Searching crystals that contain aluminium for a target shear modulus

Among 11 crystals that contain aluminium, the crystal with a shear modulus of 28.87 GPa, within 2.00 GPa, was searched for by calculating candidates individually with SevenNet-l3i5 in SevenNet.

Prior calculations have established the mean nearest-neighbour distance of all the candidates, and we summarise them as follows.

| candidate | structure | mean nearest-neighbour distance (Å) |
|---|---|---|
| Y4AlInN6 | Pmmm | 2.318 |
| ZrAlCu2 | Heusler | 2.704 |
| Al3CuIr | P3m1 | 2.495 |
| Ti2TaAl3 | P4/mmm | 2.842 |
| ScAlGaInO6 | Cm | 1.881 |
| ZrAl2PbO6 | P-3m1 | 1.946 |
| Al4Co2NiIr | Pmm2 | 2.465 |
| Al2Ga2GeO8 | C2/m | 1.864 |
| AlGa6As4P3 | R3m | 2.423 |
| ZrAl6W | P4/mmm | 2.737 |
| ZrAlWC | P-3m1 | 2.348 |

In previous work on crystals that contain aluminium, crystals with a larger mean nearest-neighbour distance were found for the most part to have a lower shear modulus. This observation informed the order in which candidates were examined.

For the first candidate, Al3CuIr, the calculation gave 46.33 GPa. The result lies above the target. The next candidate, Ti2TaAl3, has a larger mean nearest-neighbour distance (2.842 Å) and gave 30.75 GPa. As the value lies within the tolerance, this is the crystal sought, found after two runs.